The question is which of 11 crystals that contain tin reaches an effective electron mass of 1.0 mₑ, to within 0.1 mₑ. Each candidate is calculated separately with r2SCAN, using GPAW.

From earlier calculations, the band gap of every candidate is already known:

| candidate | structure | band gap (eV) |
|---|---|---|
| ZrSnPb2O6 | P4mm | 2.79 |
| YTaNi2Sn2 | R3m | 0.44 |
| K2SnCl6 | P2_1/c | 3.39 |
| GeSnTeSe | Cm | 0.32 |
| Zr2HfSnO8 | C222 | 4.71 |
| Si8Ge3Sn | C2 | 0.63 |
| SnPbO3 | Amm2 | 1.90 |
| HfTi2SnO8 | Imm2 | 2.36 |
| CsSnP | P6_3mc | 0.83 |
| CaAl2SnO6 | R32 | 1.70 |
| RbK3Sn2I12 | P1 | 1.12 |

To decide which candidate to try, we use what is known about crystals that contain tin. Earlier results show that those with a larger band gap mostly have a larger effective electron mass.

The first calculation is for Si8Ge3Sn and gives 0.3 mₑ. Too low. Following the rule of thumb, we pick Zr2HfSnO8, with a larger band gap of 4.71 eV. The result is 1.0 mₑ. No further crystals need to be checked, because this result is within the tolerance. This crystal is the one that was looked for.